Locating a target maximum zone-centre phonon frequency without LO shift among crystals of space group Fm-3m that contain oxygen

To identify which of 13 crystals of space group Fm-3m that contain oxygen reaches a maximum zone-centre phonon frequency without LO shift of 839 cm⁻¹, within 7 cm⁻¹, the candidates are calculated in turn with MACE-MPA-0 in MACE 0.3.16.

The bulk modulus of each candidate is known from earlier calculations and is listed below.

| candidate | bulk modulus (GPa) |
|---|---|
| Na2TaNbO6 | 182.55 |
| LuAl2BiO6 | 198.73 |
| SrRu2PbO6 | 164.72 |
| LiOsPb2O6 | 76.04 |
| Sr2ScRuO6 | 149.52 |
| KZr2AlO6 | 137.67 |
| SrCaTi2O6 | 177.88 |
| Ba2TiPbO6 | 130.95 |
| SrZr2PbO6 | 158.93 |
| Sr2HfSiO6 | 186.53 |
| NaLaTi2O6 | 189.59 |
| Ba2HfRuO6 | 166.77 |
| Sr2TiPbO6 | 138.91 |

Earlier results for crystals of space group Fm-3m that contain oxygen indicate that a higher bulk modulus mostly comes with a higher maximum zone-centre phonon frequency without LO shift, and the candidates are chosen with this in mind. The first candidate is KZr2AlO6, for which a maximum zone-centre phonon frequency without LO shift of 805 cm⁻¹ is obtained. The value lies below the target. The next candidate, Sr2ScRuO6, has a higher bulk modulus (149.52 GPa) and yields 779 cm⁻¹. For Sr2ScRuO6, the value departs from the target against expectation. Evidently more than the bulk modulus matters, and further candidates are calculated. As the value is too low, SrCaTi2O6 is calculated next, its bulk modulus being higher at 177.88 GPa. The result is 840 cm⁻¹. The target is met by this crystal, so no further candidates are examined.